The question is at which biaxial strain in the (001) plane the volume per atom of SrRuO3 (Imma) reaches 12.21 Å³, within 0.03 Å³. Calculations with CHGNet 0.3.0 in the chgnet package answer it. Runs are available only at the following settings: -3, -1.5, 0, +1.5 and +3 %.

The search starts at 0 %. The value there is 12.56 Å³. The result up to now is too high. The relevant fact is that stretching a crystal usually gives it more volume. This points toward −3 %. At −3 % the value is 12.20 Å³. The result matches the target of 12.21 Å³ within the tolerance. The search stops after two runs.